## Choice of biaxial strain in the (0001) plane to reach a specified volume per atom for Al7Sb3As4 (R3m)

The aim is to find the biaxial strain in the (0001) plane at which the volume per atom of Al7Sb3As4 (R3m) reaches 25.290 Å³, to within 0.030 Å³. This is answered with PET-OMAD-S calculations in UPET 0.3.1. Calculations can be run only at the following settings: -0.5, 0, +0.5 and +1 %.

Run one is made at +1 % and gives 25.822 Å³. It is known that stretching a crystal usually gives it more volume. With the present value too high, the search therefore moves to 0 %, which returns 25.463 Å³. A straight line through the last two runs reaches the target at about -0.48 %. The nearest available setting is -0.5 %, which gives 25.276 Å³. This is within tolerance of the target, so the search ends here.